At which biaxial strain in the (100) plane does the Debye temperature of GeSiC2 (P-4m2) come to 864.87 K, within 1.00 K? We find out with PBEsol in Quantum ESPRESSO. We can run the calculation only at -2, -1, 0, +1 and +2 %.

We begin with 0 %. This gives 880.10 K. Too high. To find the direction we need a second point. At -2 % the result is 890.30 K. The last two runs give a linear estimate of about +3.0 %. We choose +2 %, the closest setting, and find 865.06 K. This lies within the tolerance of the target, so the search ends.